Calculations with Tersoff, run in LAMMPS 22 Jul 2025, were used to find the pressure that brings the lattice parameter a of Ge (Ia-3) to 6.8649 Å, allowing a deviation of 0.0060 Å. For this question the available runs cover 0, 1, 2, 3 and 4 GPa only.

At 0 GPa, the starting point, the calculation yields 6.9500 Å. The value so far is too high, and since pressure usually shortens the lattice parameters, the next setting to try is 2 GPa, which gives 6.8896 Å.

Taking a straight line through the previous two runs, the target falls at about 2.8 GPa, and the closest setting that can be used, 3 GPa, produces 6.8619 Å. The result lies within the allowed deviation from the target, so the search ends after three runs.

Below, the same runs are set out one per row, following the order in which they were made.

```json
[
  {"pressure (GPa)": 0, "a (Å)": 6.9500},
  {"pressure (GPa)": 2, "a (Å)": 6.8896},
  {"pressure (GPa)": 3, "a (Å)": 6.8619}
]
```